### Finding a wanted mean nearest-neighbour distance among crystals of space group P3m1

The aim is to find which of 12 crystals of space group P3m1 has a mean nearest-neighbour distance of 2.5094 Å, within 0.0100 Å. The mean nearest-neighbour distance is calculated with PBE+D3(BJ) in VASP, one candidate at a time. Each candidate's mean atomic mass is known beforehand and appears in the following table.

| candidate | mean atomic mass (u) |
|---|---|
| ZrSn4TeSe9 | 93.6 |
| ZrMoTe2Se2 | 100.1 |
| NbWMo2S8 | 60.4 |
| Ga8Se7S | 71.4 |
| VPtSe2S2 | 78.0 |
| TaMoTe2S2 | 99.4 |
| AlGaIn2Te4 | 104.6 |
| TiW2MoS8 | 64.0 |
| Mo4TeSe4S3 | 77.0 |
| Ga3InSe4 | 80.0 |
| TaSbBr | 127.5 |
| ZrHfSe3S | 89.8 |

The choice is guided by earlier results for crystals of space group P3m1, in which a higher mean atomic mass was mostly accompanied by a larger mean nearest-neighbour distance.

The search begins with VPtSe2S2, and the calculation gives 2.4494 Å.

This is too low, so the next candidate should have a higher mean atomic mass: ZrHfSe3S, with 89.8 u. It gives 2.6322 Å.

From the last two results, a linear estimate puts the target at a mean atomic mass of about 81.9 u. The best match among the remaining candidates is Ga3InSe4, with 80.0 u. It gives 2.5136 Å.

That result is within the tolerance, so this is the crystal that was sought.